We look for the pressure at which Tl3AsS3 (R3m) has a mean nearest-neighbour distance of 2.5752 Å. A deviation of up to 0.0005 Å is accepted. Each run is a PBEsol calculation with VASP. The list of possible settings is fixed: 0, 0.5, 1 and 1.5 GPa. Runs at other settings are not possible.

Starting point: 0 GPa. This gives 2.5857 Å.

The search stands at a value that is too high. It is known that pressure usually brings the atoms closer together. Following that, the next setting is 1 GPa. It gives 2.5787 Å.

A straight line through the last two runs reaches the target at about 1.50 GPa. The nearest available setting is 1.5 GPa, which gives 2.5749 Å.

This value is close enough to the target of 2.5752 Å. The search took three runs.